The question here is at which share of N replaced by C the mean nearest-neighbour distance of ZrN (rock salt) reaches 2.322 Å, within 0.003 Å. I answered it with PBE calculations in the unnamed code. I could run the calculations only at the following settings: 0, 25, 50, 75 and 100 %.

The first run, at 100 %, gave 2.354 Å. At the extreme setting used first, the result came out too high. This left settings on one side only, and the following run, at 75 %, gave 2.340 Å.

A straight line through the last two runs reaches the target at about 43 %. The nearest available setting is 50 %, and it gave 2.324 Å. With this value inside the tolerance, I ended the search, having made three runs.